At which share of Sn replaced by Si does the band gap of SnS2 (I-42d) come to 2.50 eV, within 0.06 eV? Calculations with r2SCAN, carried out in VASP 6.6.1, are used to answer this. The geometries used here come from a relaxation carried out beforehand with PBE. Calculations can be carried out only at the following settings: 0, 25, 50, 75 and 100 %.

Starting at 50 %, the calculation gives 2.64 eV. This value is too high. Since a single run does not show in which direction to move, a second run is made at 75 %. It gives 2.65 eV. Since the last step went the wrong way, 0 %, on the opposite side, is tried next. The result is 2.31 eV. The target falls between the values obtained at 0 % and at 50 %. A run at 25 %, between these settings, gives 2.48 eV. This result is acceptable within the tolerance, which ends the search.